Selection from crystals that contain lead by minimum direct gap

Among 10 crystals that contain lead, a crystal with a minimum direct gap of 2.949 eV within 0.090 eV is sought. The candidates are calculated one after another with PBEsol in GPAW. Values of the volume per atom are available from earlier calculations for all candidates and are collected in the table below.

```
candidate    structure  volume per atom (Å³)
HfSn2Pb3O9        Cmmm                13.671
ZrSnPb2O6       P4/mmm                13.792
Tl2SnPbI6       P4/mmm                45.910
PbBrF           P4/nmm                21.582
CdPbSeS           P3m1                31.096
PbTe          P6_3/mmc                41.223
WPb2TeO8           I-4                14.817
MgPb3Te2Se2       P3m1                37.547
HfAl2PbO6       P4/mmm                10.156
Pb5TeSe4          C2/m                29.216
```

In earlier results for crystals that contain lead, crystals with a larger volume per atom were mostly found to have a smaller minimum direct gap, and this was taken into account in choosing the next candidate.

The search is begun with WPb2TeO8, giving 2.361 eV.

To raise the result, a crystal with a smaller volume per atom is selected: HfAl2PbO6 (10.156 Å³). Its calculation yields 2.941 eV.

This crystal meets the target within the tolerance and is thus the one being looked for.